# Solving for pressure at a prescribed volume per atom of NbO2 (rutile)

Task: find the pressure at which NbO2 (rutile) has a volume per atom of 11.939 Å³ (tolerance 0.020 Å³). Method: SevenNet-l3i5, in SevenNet. The admissible settings are 0, 2, 4, 6 and 8 GPa, and no others.

At 0 GPa, the first run gives 12.235 Å³.

The value so far is too high. Since pressure lowers the volume per atom, the next setting is 4 GPa, on the side this indicates. It gives 12.036 Å³.

The linear estimate is about 5.9 GPa, and the nearest setting available is 6 GPa. It gives 11.941 Å³.

This is within the tolerance, and the search ends.